Which value of the share of In replaced by Al gives In2AsP (Pmn2_1) the required lattice parameter b

In this exercise we ask at which share of In replaced by Al the lattice parameter b of In2AsP (Pmn2_1) reaches 8.09 Å, within 0.03 Å. We answer it with PET-OMat-S calculations in UPET. Only the settings 0, 25, 50, 75 and 100 % are open to us, so we work with these.

Our first try is at 0 %, and it comes out at 8.60 Å.

We began at one end of the range and got a value above the target. The search can only continue in one direction now. Trying 25 % gives 8.44 Å.

From the last two results, a straight line suggests about 80 %. So we try 75 %, the nearest available setting. The result is 8.09 Å.

This meets the target of 8.09 Å within the tolerance, which took three runs in all.